Which of the crystals that contain magnesium has the effective hole mass we need

I looked for one of 13 crystals that contain magnesium with an effective hole mass of 0.32 mₑ within 0.08 mₑ, calculating the candidates one by one with r2SCAN in VASP.

The table below gives the minimum direct gap for each candidate, taken from earlier calculations.

| candidate | structure | minimum direct gap (eV) |
|---|---|---|
| MgAlInO4 | Imma | 3.382 |
| MgPb2Se2S | P3m1 | 1.091 |
| NaLiMg2F6 | Amm2 | 8.182 |
| MgZrS3 | Cm | 0.749 |
| MgZrAl2O6 | R32 | 4.372 |
| MgBeCd2S4 | P3m1 | 2.243 |
| Mg3ZnSi2Ge2N8 | P1 | 3.889 |
| MgZn2N2 | P-3m1 | 0.715 |
| Mg4PdO6 | R-3c | 2.492 |
| Mg3ZnSe4 | P3m1 | 2.540 |
| MgZn3Se3S | Pm | 2.178 |
| Mg3Se2S | P-3m1 | 3.480 |
| Mg2GaIn3O8 | R-3m | 2.648 |

Within crystals that contain magnesium, earlier results point to a larger effective hole mass for those with a larger minimum direct gap in most cases, so I used that as a guide. I started with MgBeCd2S4, which came out at 0.57 mₑ. Being above the target, this pointed towards a smaller minimum direct gap, so I took MgZn3Se3S next, with a minimum direct gap of 2.178 eV, and got 0.38 mₑ. This crystal fits the target, so no further candidates needed checking.